## Finding the strain along [11-20] under uniaxial stress that gives HfMoP2 (P-3m1) the wanted density

The aim of this search is the strain along [11-20] under uniaxial stress that brings the density of HfMoP2 (P-3m1) to 8.55 g/cm³ within 0.01 g/cm³. All runs use PET-OMat-S in UPET 0.3.1. I have set up calculations at 0, +1.2, +2.4 and +3.6 % only. Settings between these values are not possible.

At 0 % I get 8.66 g/cm³. The value so far was too high. Since stretching a crystal usually lowers its density, I moved to +2.4 %, on the side this points to, and obtained 8.55 g/cm³. That result, 8.55 g/cm³ at +2.4 %, is close enough to 8.55 g/cm³, and the search ends here after two runs.